Search for a target density among crystals of two elements

The search seeks, among 10 crystals of two elements, one with a density of 5.656 g/cm³ to within 0.200 g/cm³, calculating each candidate in turn with r2SCAN in the unnamed plane-wave code.

For each candidate the mean atomic mass is known beforehand:

| candidate | structure | mean atomic mass (u) |
|---|---|---|
| Nb3As | Pm-3n | 88 |
| Fe4Ni3 | C2/m | 57 |
| TeSe3 | R-3c | 91 |
| SeO2 | P2_12_12_1 | 37 |
| WAs2 | P6_222 | 111 |
| La7Co3 | P6_3mc | 115 |
| LiAg | CsCl type | 57 |
| NaIn | Fd-3m | 69 |
| GaSe | I4/mmm | 74 |
| CdH2 | fluorite | 38 |

The choice is guided by earlier results for crystals of two elements, in which the density is mostly higher where the mean atomic mass is higher.

Calculation begins with Nb3As, whose density is 8.727 g/cm³. Too high, so the search turns to a lower mean atomic mass, choosing Fe4Ni3 (57 u), which gives 8.157 g/cm³. The value is too high. SeO2 is calculated next, because its mean atomic mass of 37 u is lower. The result is 4.034 g/cm³. The last two results, joined by a straight line, point to a mean atomic mass near 45 u. Among those left, CdH2 at 38 u is closest, and it gives 5.881 g/cm³. No untried candidate has a mean atomic mass between 37 u and 38 u, the interval in which the sought crystal is expected to lie according to the results so far and the rule guiding the search. The search therefore closed with CdH2 as the closest case, at 5.881 g/cm³.